Maximum zone-centre phonon frequency without LO shift across crystals of four elements: search for a target value

This search looks through 16 crystals of four elements for a maximum zone-centre phonon frequency without LO shift of 384 cm⁻¹, within 40 cm⁻¹. I ran PBEsol calculations in GPAW 26.7.0 for one candidate after another.

From earlier calculations I already have the volume per atom for every candidate, as shown in the following table.

| candidate | structure | volume per atom (Å³) |
|---|---|---|
| TiInFeCo | F-43m | 13.3 |
| AlGaIn2S6 | P-6m2 | 20.7 |
| Al2Ga3InAs6 | P31m | 23.7 |
| Rb2GaInSe4 | I-42m | 28.6 |
| YScAlN3 | P3m1 | 11.2 |
| NaCNO | R3m | 14.1 |
| MgCd2HgSe4 | I-42m | 27.8 |
| RbLi2BiI6 | Fm-3m | 51.7 |
| Tl2SnPbI6 | P4/mmm | 45.9 |
| MgPb2SeS2 | P3m1 | 23.8 |
| NaYAsBr | P4/mmm | 24.4 |
| ZrSnPb2O6 | P4mm | 14.0 |
| RbNa2BiI6 | Fm-3m | 52.0 |
| NaIn3P2Te2 | P-4m2 | 30.8 |
| AlGa2InAs4 | P-4m2 | 24.2 |
| SrGaGeH | P3m1 | 18.8 |

For crystals of four elements, earlier results show that a larger volume per atom mostly goes with a lower maximum zone-centre phonon frequency without LO shift, and I choose the next candidate on that basis.

1. My first calculation was for ZrSnPb2O6. It gave 763 cm⁻¹.
2. To bring the value down, I picked Al2Ga3InAs6, with a larger volume per atom (23.7 Å³), and got 361 cm⁻¹.

That matches the target of 384 cm⁻¹ within the tolerance, so this is the crystal I was after.